Among 12 crystals of space group C2/m, one with a mean nearest-neighbour distance of 2.412 Å, within 0.030 Å, is sought. The mean nearest-neighbour distance is calculated for one candidate after another with r2SCAN+D3(BJ) in the unnamed plane-wave code. The table below gives the mean atomic mass, which is known beforehand for each candidate.

| candidate | mean atomic mass (u) |
|---|---|
| Pt2Sn3S10 | 71.1 |
| Na2Al3AgO6 | 27.6 |
| Al2Ga2SiO8 | 26.9 |
| HfSn2Se2S4 | 78.0 |
| ZrSn2Se2S4 | 68.3 |
| In3Cu2 | 94.3 |
| YSc4N5 | 33.9 |
| La2AlGaO6 | 47.1 |
| Sb2As2Te3Se3 | 101.3 |
| VSnS4 | 49.6 |
| TiSn2Se2S4 | 63.5 |
| BiSbS3 | 85.4 |

For crystals of space group C2/m, a higher mean atomic mass has mostly been found together with a larger mean nearest-neighbour distance. The next candidate is chosen on this basis.

The search starts with YSc4N5, giving 2.222 Å.

As the value is too low, VSnS4 is calculated next, its mean atomic mass being higher at 49.6 u. The result is 2.431 Å.

This crystal is therefore the one sought, and the search is ended.